The aim here is to find the shear strain between [001] and [110] at which the mean nearest-neighbour distance of AlAs (zinc blende) reaches 2.431 Å, within 0.001 Å. The calculations use LDA in SIESTA. Calculations were possible only at 0, +1.5, +3 and +4.5 %.

At 0 %, the first calculation gives 2.450 Å. Our first run used the outermost setting there is, and the value it gave is too high. That leaves just one side to explore, so we move on to +3 %, which yields 2.437 Å. From the last two runs, a linear estimate gives about +4.4 %. We take the nearest available setting, +4.5 %, and obtain 2.431 Å. Since the result now agrees with the target within the tolerance, no further runs are needed.